**Determination of the biaxial strain in the (001) plane at which AgI (P4/nmm) attains a given maximum zone-centre phonon frequency without LO shift**

Calculations with PBE+D3(BJ) in GPAW are used to determine the biaxial strain in the (001) plane at which the maximum zone-centre phonon frequency without LO shift of AgI (P4/nmm) equals 127.9 cm⁻¹, within 0.5 cm⁻¹. It is assumed that runs are possible at -1.5, 0, +1.5 and +3 % and at no other settings.

First, the calculation is carried out at 0 %. The result is 123.8 cm⁻¹. As the result lies too low and one run gives no direction, a second calculation is carried out at −1.5 %. It yields 128.0 cm⁻¹. This is within the tolerance, and the search is ended. Interpolation between the calculated points places exactly 127.9 cm⁻¹ at roughly −1.46 %.